The question is which biaxial strain in the (0001) plane brings the band gap of GaIn3Se3S (P3m1) to 0.855 eV, within 0.040 eV. Each run uses HSE06@PBE in GPAW. All crystal structures had first been relaxed with PBE+D3(BJ). Available settings for runs: -1.6, -0.8, 0, +0.8 and +1.6 %, and none in between.

At 0 %, the result is 1.038 eV. The value exceeds the target, and the right direction is not yet clear. At +0.8 %, the result is 0.874 eV. This is within tolerance of the target, 0.855 eV, and the search ends after two runs.